We look for a net spin moment per atom of 1.74 μB, within 0.05 μB, among 9 films with (110) faces. Each candidate is calculated in turn with optB86b-vdW in VASP 6.6.1. Before these calculations, the structures had been relaxed with PBEsol.

Here are the densities of states near the Fermi level of all candidates, taken from earlier calculations.

```
candidate	crystal structure	film	DOS within 0.2 eV of the Fermi level (states/eV per atom)
FeCo2NiB2(110)	Fmm2	7.2 Å	0.9
MnAl2Co(110)	–	8 Å, Al at the surface	0.8
MnCo(110)	CsCl type	9.9 Å	1.2
MnCoRhSi(110)	–	8 Å, Rh at the surface	0.6
Mn2Fe2Co(110)	C2/m	11.1 Å	1.5
MnAlCoSn(110)	–	8 Å, Sn at the surface	0.7
MnFeCoPt(110)	P4mm	8.0 Å	0.9
FeNi(110)	P4/mmm	8.7 Å	0.9
MnCo2Si(110)	–	8 Å, Co at the surface	0.7
```

In previous results for films with (110) faces, the net spin moment per atom is mostly larger when the density of states near the Fermi level is higher. That trend guides which candidate to try.

The search begins with MnCoRhSi(110), whose net spin moment per atom is 1.05 μB. Since the value lies below the target, we take FeCo2NiB2(110), whose density of states near the Fermi level is higher at 0.9 states/eV per atom. Its result is 0.73 μB. The calculation for FeCo2NiB2(110) moved away from the target. The density of states near the Fermi level does not decide everything, and the search continues from here. Since the value lies below the target, we take Mn2Fe2Co(110), whose density of states near the Fermi level is higher at 1.5 states/eV per atom. Its result is 1.75 μB. That is within tolerance: Mn2Fe2Co(110) gives 1.75 μB. The search is finished after three runs.